The target is a lattice parameter c of 11.112 Å for Fe2Ni (I4/mmm), with a tolerance of 0.003 Å. The setting varied is the pressure. Each run uses PET-OMat-S in UPET 0.3.1. Runs were possible only at the settings 0, 1.5, 3 and 4.5 GPa.

At 0 GPa, the calculation yields 11.152 Å. The result so far is too high. It is known that pressure usually shortens the lattice parameters. The next run therefore uses 1.5 GPa. It gives 11.132 Å. The last two runs suggest, on a straight line, a setting of about 3.0 GPa. The closest available choice is 3 GPa, which gives 11.112 Å. The result is within the tolerance. No further runs are needed.